### Searching crystals that contain mercury for a target bulk modulus

Here I try to find, out of 14 crystals that contain mercury, one whose bulk modulus is 54.0 GPa within 0.8 GPa. Each candidate is calculated separately with RPBE in SIESTA. For each candidate, the mean nearest-neighbour distance is available from earlier calculations:

```json
[
  {"candidate": "Hg4TeS3 (P-4m2)", "mean nearest-neighbour distance (Å)": 2.64},
  {"candidate": "ZnHgTeSe (R3m)", "mean nearest-neighbour distance (Å)": 2.64},
  {"candidate": "MgHgTeSe (R3m)", "mean nearest-neighbour distance (Å)": 2.72},
  {"candidate": "CdHgTeSe (R3m)", "mean nearest-neighbour distance (Å)": 2.78},
  {"candidate": "NaAuHg (P-6m2)", "mean nearest-neighbour distance (Å)": 2.98},
  {"candidate": "CaHg5 (P6/mmm)", "mean nearest-neighbour distance (Å)": 3.05},
  {"candidate": "HgTe (wurtzite)", "mean nearest-neighbour distance (Å)": 2.88},
  {"candidate": "Hg4TeSe3 (P-43m)", "mean nearest-neighbour distance (Å)": 2.75},
  {"candidate": "CsHgCl3 (cubic perovskite)", "mean nearest-neighbour distance (Å)": 2.93},
  {"candidate": "CdHgSeS (P3m1)", "mean nearest-neighbour distance (Å)": 2.66},
  {"candidate": "RbHgF3 (cubic perovskite)", "mean nearest-neighbour distance (Å)": 2.52},
  {"candidate": "ZnHgSeS (R3m)", "mean nearest-neighbour distance (Å)": 2.47},
  {"candidate": "NaLiHg (P-6m2)", "mean nearest-neighbour distance (Å)": 3.01},
  {"candidate": "Hg4Te3Se (P-43m)", "mean nearest-neighbour distance (Å)": 2.80}
]
```

I chose candidates with this in mind: among crystals that contain mercury, earlier results show that the bulk modulus is mostly lower where the mean nearest-neighbour distance is larger.

1. Starting with Hg4TeSe3, I obtain a bulk modulus of 42.0 GPa.
2. The last result falls short, so I turn to RbHgF3, whose mean nearest-neighbour distance of 2.52 Å is smaller. This gives 54.2 GPa.

It matches the target of 54.0 GPa, so the search ends with this crystal.